## Biaxial strain in the (0001) plane as a route to a target minimum direct gap in WMoSe4 (P-6m2)

The question is at which biaxial strain in the (0001) plane the minimum direct gap of WMoSe4 (P-6m2) reaches 1.30 eV, within 0.02 eV. Calculations with WC in GPAW 26.7.0 answer it. All structures were first relaxed with PBE+D3(BJ) and then used for these calculations. Calculations are available only at -1.2, 0, +1.2 and +2.4 %, so the answer must be chosen from these settings.

Starting at +2.4 % gives 1.09 eV. The value from the first run, made at a limiting setting, falls below the target. The search therefore continues on the only side left, where 0 % gives 1.30 eV. With this result inside the tolerance, the search stops.